The question is which of 9 crystals that contain gallium reaches an effective hole mass of 0.263 mₑ, within 0.060 mₑ. Each candidate is calculated in turn, with PBEsol in VASP.

Earlier calculations give the minimum direct gap of each candidate. The table lists them.

| candidate | structure | minimum direct gap (eV) |
|---|---|---|
| LiGaO2 | P4_12_12 | 3.287 |
| Ga3Ru | P4_2/mnm | 0.721 |
| Ga2CdO4 | spinel | 1.796 |
| Al2Ga2P3Cl3 | C2 | 1.171 |
| Al3GaSb4 | I-42m | 0.935 |
| AlGa2SbAs2 | Cm | 0.520 |
| Al3Ga3InSb7 | Cm | 0.456 |
| Y2GaIn3N6 | Cm | 1.055 |
| GaIn3P4 | Amm2 | 0.543 |

Earlier results for crystals that contain gallium show a trend. Those with a larger minimum direct gap mostly have a larger effective hole mass. This guides the choice of candidates.

Run 1 is for Ga2CdO4. It gives 1.474 mₑ.

The result is too high. Next is a crystal with a smaller minimum direct gap: Al3Ga3InSb7, with 0.456 eV. It gives 0.080 mₑ.

Too low. So the next candidate has a larger minimum direct gap. This is Ga3Ru, at 0.721 eV. Result: 0.265 mₑ.

The result is within the tolerance. This crystal is the answer. The search took three runs.